**Finding the strain along [11-20] under uniaxial stress that gives TiSiC2 (P3m1) a chosen volume per atom**

We want to find the strain along [11-20] under uniaxial stress at which TiSiC2 (P3m1) has a volume per atom of 11.52 Å³, within 0.01 Å³. To find it, we use calculations with PBEsol, carried out in GPAW. Calculations are available only at the following settings: -2.4, -1.6, -0.8 and 0 %.

At 0 %, the first calculation gives 11.62 Å³.
The value so far is too high. Since stretching a crystal usually gives it more volume, the next setting should lie on the side this indicates, so we try -0.8 %. It gives 11.57 Å³.
A linear estimate from the last two runs puts the target at about -1.60 %. The nearest setting we can use is -1.6 %, and it gives 11.52 Å³.
That is close enough to 11.52 Å³, and the search stops after three runs.